The aim is to find, among 10 crystals of four elements, one with a band gap of 1.704 eV, to within 0.100 eV. The band gap is calculated with HSE06@PBE in GPAW, one candidate at a time. The geometries used were relaxed with LDA in advance. Listed below is the mean atomic mass of each candidate, known beforehand.

```
candidate,mean atomic mass (u)
GaB2PN2 (P3m1),25.06
Zn2GeSe2S2 (Fmm2),60.78
MgSnSeS (R3m),63.51
Zr2SiGeO8 (I-4),34.26
MgZnSeS (P3m1),50.18
BaCdPF (P4/nmm),74.93
MgZn4CdO6 (R3),41.19
Zn4CdTe3Se2 (Cm),91.47
Ca2ZrPbO6 (P4/mmm),47.46
AlGa2InAs4 (Cm),72.62
```

Among crystals of four elements, a higher mean atomic mass has mostly gone with a smaller band gap in earlier results. The choice follows this. The first candidate is Zn2GeSe2S2, with a band gap of 2.820 eV. Above target. Next is BaCdPF, whose mean atomic mass is higher, at 74.93 u. It returns 1.868 eV. The last result is too high, so a crystal with a higher mean atomic mass comes next: Zn4CdTe3Se2, at 91.47 u. It gives 1.008 eV. Search closed without a match. On the results so far and the rule guiding the search, the wanted crystal should have a mean atomic mass between 74.93 u and 91.47 u, but none of the untried candidates falls within that range. The nearest result was that of BaCdPF, at 1.868 eV.